# Finding the biaxial strain in the (100) plane that sets the minimum direct gap of TiSiO4 (C2)

The task is to find the biaxial strain in the (100) plane at which TiSiO4 (C2) has a minimum direct gap of 3.374 eV, within 0.006 eV. Each trial is a PBE calculation in CP2K 2026.2. It should be borne in mind that the computations are limited to 0, +0.5, +1 and +1.5 %.

Starting at 0 %, the result is 3.488 eV.
The opening run, at an extreme setting, gave too high a value. That leaves settings on a single side. Next is +0.5 %, with a result of 3.449 eV.
Drawing a straight line through the two most recent results, we expect the target near +1.46 %. We therefore run at +1.5 %, the closest setting to hand, and obtain 3.373 eV.
With 3.373 eV at +1.5 %, the target of 3.374 eV is met. In total three runs were needed.

All of the calculations discussed so far are summarised below, in the order in which they were made.

```
strain (%)  minimum direct gap (eV)
0                             3.488
0.5                           3.449
1.5                           3.373
```